Among 13 crystals that contain yttrium, which one reaches a minimum direct gap of 2.490 eV within 0.100 eV? PBE calculations in Quantum ESPRESSO 7.5 test one candidate at a time. Earlier calculations give the mean nearest-neighbour distance of each candidate:

| candidate | structure | mean nearest-neighbour distance (Å) |
|---|---|---|
| La2Y2N3F3 | Pm | 2.33 |
| YAlSi2O7 | C2 | 1.71 |
| BaCaYBiO6 | F-43m | 2.30 |
| YInN2 | I4_1/amd | 2.32 |
| YScGa2N4 | R3m | 2.23 |
| Y2GaInO6 | P-6m2 | 2.08 |
| LaYAl2O6 | Imm2 | 2.00 |
| YAlO3 | Pnma | 1.99 |
| YSc2Al2GaN6 | C2 | 2.10 |
| Y2GaInN4 | I-4m2 | 2.19 |
| Y2ScInN4 | R3m | 2.36 |
| YScInN3 | P3m1 | 2.33 |
| La2YAl3O9 | Cmmm | 2.04 |

Among crystals that contain yttrium, a larger mean nearest-neighbour distance has mostly gone with a smaller minimum direct gap in earlier results, and the search uses this as a guide.

First comes YScGa2N4. Its minimum direct gap is 1.164 eV. This is too low, so the next candidate has a smaller mean nearest-neighbour distance: La2YAl3O9, at 2.04 Å. It gives 3.507 eV. A straight line through the two latest results gives about 2.12 Å for the mean nearest-neighbour distance. The nearest candidate left, YSc2Al2GaN6 at 2.10 Å, gives 1.820 eV. By a linear estimate, the target lies at a mean nearest-neighbour distance of about 2.08 Å. The next candidate is Y2GaInO6, nearest at 2.08 Å, with a result of 2.506 eV. This crystal meets the target of 2.490 eV within the tolerance and is the one that was looked for.